Setting the strain along [110] under uniaxial stress to reach a wanted transverse strain for Si2GeC (P-4m2)

Here is a search problem. For Si2GeC (P-4m2), at which strain along [110] under uniaxial stress does the transverse strain come to -0.41 % within 0.04 %? The runs use PBE in CP2K 2026.2. The available settings are limited to -1.6, -0.8, +0.8 and +1.6 %.

At -1.6 %, the first calculation gives 0.44 %.

With the result too high, we use a piece of physics: a crystal that is stretched in one direction usually shrinks across it. That puts the next setting at +0.8 %, and the calculation gives -0.20 %.

The last two runs define a straight line that meets the target at around +1.59 %. At +1.6 %, the closest setting, we get -0.40 %.

This is within the tolerance. The answer is +1.6 %, with -0.40 %, found after three runs.